At which biaxial strain in the (001) plane does TiTaNbCo9 (P4mm) reach a density of 10.235 g/cm³, within 0.010 g/cm³? We answer that by running PET-OMAD-S calculations in UPET. Keep in mind that the choices are 0, +0.8, +1.6 and +2.4 %. We can't do a run at any other setting.

We start at +2.4 % and get 10.162 g/cm³.

So far the result is too low. The physics helps here: stretching a crystal usually lowers its density. Following that, we pick +1.6 %, which comes out at 10.237 g/cm³. +1.6 % works, giving 10.237 g/cm³. We needed two runs to get there.